**Matching a set band gap within a group of crystals of space group C2/c that contain oxygen**

This search covers 12 crystals of space group C2/c that contain oxygen. The goal is a band gap of 5.25 eV, within 0.10 eV. Candidates are calculated one at a time with HSE06@PBE in GPAW 26.7.0. The crystal structures were relaxed beforehand with PBEsol. Each candidate comes with a known mean atomic mass. Here are the values.

| candidate | mean atomic mass (u) |
|---|---|
| Sn2TeO5 | 55.6 |
| CsSbO2 | 71.7 |
| PbSeO4 | 58.4 |
| Al2Si2O7 | 20.2 |
| KSbO2 | 48.2 |
| TaAlO4 | 45.3 |
| RbSbO2 | 59.8 |
| SbO2 | 51.3 |
| SrAl4O7 | 25.6 |
| In2O3 | 55.5 |
| Y2GeO5 | 41.3 |
| YNbO4 | 41.0 |

Among crystals of space group C2/c that contain oxygen, a higher mean atomic mass mostly goes with a smaller band gap. This is known from earlier results. It guides the choice of candidates.

We begin with SrAl4O7, which gives 5.59 eV. We are above the target. Next is YNbO4, with a higher mean atomic mass of 41.0 u. Its result is 5.57 eV. This is too high. So we pick a crystal with a higher mean atomic mass: TaAlO4, with 45.3 u. It gives 5.25 eV. The tolerance is met. We have found the crystal we were looking for.